## A target maximum gap near the Fermi level among gallium-doped crystals that contain nitrogen

The question here is which of 8 gallium-doped crystals that contain nitrogen has a maximum gap near the Fermi level of 0.559 eV, within 0.100 eV. We calculate the maximum gap near the Fermi level for one candidate at a time, using PBE in Quantum ESPRESSO.

Earlier calculations provide the change in volume per atom of every candidate, as summarized in the following table.

| candidate | crystal structure | defect | change in volume (%) |
|---|---|---|---|
| Si2N2O | Cmc2_1 | Ga-doped, cell of 30 atoms | 2.5 |
| Si5GeN8 | I-4 | Ga-doped, cell of 28 atoms | 2.3 |
| Al2InN3 | P3m1 | Ga-doped, cell of 36 atoms | 0.5 |
| SiGe5N8 | Pm | Ga-doped, cell of 28 atoms | 1.0 |
| ZnSiN2 | R3m | Ga-doped, −1.6% biaxial strain in the (0001) plane, cell of 28 atoms | 0.6 |
| Al2PN | P3m1 | Ga-doped, cell of 36 atoms | 0.5 |
| SiGeN2O | Cm | Ga-doped, cell of 30 atoms | 3.3 |
| Ge2SiN4 | Cc | Ga-doped, cell of 28 atoms | 0.8 |

To choose among the candidates, we relied on a trend seen in earlier results for gallium-doped crystals that contain nitrogen: a larger change in volume per atom mostly comes with a larger maximum gap near the Fermi level.

1. The first candidate is Ga-doped ZnSiN2, and its maximum gap near the Fermi level comes out as 0.923 eV.
2. The result is above the target. We therefore pick Ga-doped Al2InN3, whose change in volume per atom is smaller at 0.5 %, and obtain 0.576 eV.

This crystal therefore meets the requirement, which completes the search after two runs.